# Finding the pressure that gives NbReS4 (P-6m2) a chosen lattice parameter a

For NbReS4 (P-6m2), the question is at which pressure the lattice parameter a reaches 3.2625 Å, within 0.0010 Å. Calculations with rev-vdW-DF2 in VASP answer it one run at a time. Only the following settings can be computed: 0, 0.5, 1, 1.5 and 2 GPa.

Starting at 0 GPa, the calculation returns 3.2800 Å.

The value so far is too high. Since pressure usually shortens the lattice parameters, the next setting to try is 0.5 GPa, on the side this points to. It gives 3.2728 Å.

The last two points, joined by a straight line, suggest about 1.22 GPa. So the next run is at 1 GPa, the nearest setting, with a result of 3.2657 Å.

The last step went the right way but not far enough, so the next run is at 1.5 GPa, further on. It gives 3.2589 Å.

The target of 3.2625 Å lies between the results for 1 GPa and 1.5 GPa, two neighbouring settings, but neither of them comes within the tolerance. The closer of the two is 1 GPa, with 3.2657 Å. A straight line drawn between the two results would reach the target at about 1.24 GPa.